Determination of the pressure at which TiRu (CsCl type) attains a target volume per atom

The aim was to find the pressure for which the volume per atom of TiRu (CsCl type) equals 14.33 Å³ to within 0.03 Å³. To this end, r2SCAN calculations were run with VASP 6.6.1. Runs are available at 0, 2.5, 5, 7.5 and 10 GPa only.

The search was started at 0 GPa. The result was 14.46 Å³. A value that is too high has been obtained up to this point. Since pressure lowers the volume per atom, the setting 5 GPa is selected next, and the result is 14.17 Å³. A linear estimate from the two most recent runs gives about 2.2 GPa. Since 2.5 GPa is the nearest available setting, it was used. The result was 14.31 Å³. This lies within the tolerance, and the search is ended.